Selecting a crystal by band gap among crystals of three elements

This search looks among 10 crystals of three elements for a band gap of 1.976 eV, within 0.080 eV, calculating one candidate at a time with rev-vdW-DF2 in CP2K. All calculations start from structures relaxed with PBEsol.

Below, the known mean atomic mass is given for each candidate.

\begin{tabular}{lrr}
\hline
candidate & structure & mean atomic mass (u) \\
\hline
MgZn2O3 & P3m1 & 34 \\
Ba3NaN & P6\_3/mmc & 90 \\
Ta3Al2W3 & R32 & 144 \\
Ta3Al3N8 & Pm & 53 \\
ZrHfO4 & P2\_1/m & 56 \\
In2Ge2O7 & C2/m & 44 \\
InCuAg2 & P3m1 & 99 \\
Sc2AlN3 & Immm & 26 \\
PdPtSi2 & P2\_1/m & 89 \\
NaSn2As2 & R-3m & 82 \\
\hline
\end{tabular}

In earlier results for crystals of three elements, crystals with a higher mean atomic mass mostly show a smaller band gap, and the candidates are chosen accordingly.

First, InCuAg2 is calculated, giving 0.000 eV. Since the result is too low, Ta3Al3N8 is chosen for its lower mean atomic mass (53 u). It gives 2.032 eV. That value lies within the tolerance, and the search among crystals ends here after two runs.